The question here is what strain along [111] under uniaxial stress brings the mean nearest-neighbour distance of InN (zinc blende) to 2.1847 Å, within 0.0009 Å. Runs with PBE in GPAW are used to find it. The settings covered by the runs are -2, -1, 0, +1 and +2 %. No other settings can be checked with this data.

At 0 %, the first calculation gives 2.1818 Å. The value so far is too low. Since stretching a crystal usually moves its atoms apart, the next run uses +2 %, which gives 2.1864 Å. Following a straight line through the two most recent runs, the target would be met at roughly +1.3 %. At +1 %, the nearest setting, the result is 2.1841 Å. That lies close enough to the target of 2.1847 Å, so no further runs are needed.